At which pressure would the lattice parameter c of TaVN2 (P-6) come to 5.632 Å, within 0.002 Å? This was determined by PBE calculations in VASP. The set of settings at which runs could be made was restricted to 0, 1.5, 3, 4.5 and 6 GPa.

A first calculation was made at 0 GPa. The result was 5.642 Å. The current value was too high, and pressure usually shortens the lattice parameters. Accordingly, 1.5 GPa was chosen as the next setting. Its run gave 5.633 Å. The result lay close enough to the target of 5.632 Å, so the search stopped here.